Among 9 crystals of two elements, a crystal with a density of 5.0 g/cm³, within 0.1 g/cm³, is sought. Calculations with PBEsol+SOC in VASP are carried out for one candidate after another. The candidates are listed below together with their known mean atomic mass.

```
candidate     structure  mean atomic mass (u)
SrTe          rock salt                107.61
GaP         zinc blende                 50.35
BaS           rock salt                 84.70
RbBr          rock salt                 82.69
TlBr          CsCl type                142.14
MnAl3             Fm-3m                 33.97
InP         zinc blende                 72.90
AgI         zinc blende                117.39
K2Ir       antifluorite                 90.14
```

The choice was guided by earlier results for crystals of two elements, in which the density is mostly higher where the mean atomic mass is higher.

The search begins with GaP, which gives 4.2 g/cm³.

A crystal with a higher mean atomic mass is required, as the last value is too low. RbBr, whose mean atomic mass is 82.69 u, yields 3.4 g/cm³.

With RbBr, the search moves away from the target, contrary to the rule of thumb. The mean atomic mass is therefore not decisive on its own. The search is continued. Since the value is too low, a candidate with a higher mean atomic mass is chosen. AgI (117.39 u) gives 5.8 g/cm³.

The straight line through the two latest results indicates a mean atomic mass of about 105.82 u. Among those left, SrTe, at 107.61 u, is nearest. It yields 4.9 g/cm³.

The target 5.0 g/cm³ is thereby met, so this crystal was taken as the one looked for.